The task was to find the strain along [0001] under uniaxial stress at which the volume per atom of LaLuO3 (P3m1) reached 14.265 Å³, within 0.010 Å³. This was answered with calculations using AM05 in Quantum ESPRESSO 7.5. Only the settings -1.6, -0.8, 0, +0.8 and +1.6 % were accessible to the calculations.

We started at 0 %, which gave 14.146 Å³.

So far the value had been too low. It is established that stretching a crystal usually gives it more volume, so +1.6 % was chosen for the next run, and it gave 14.270 Å³. That result was close enough to 14.265 Å³, so the search stopped after two runs.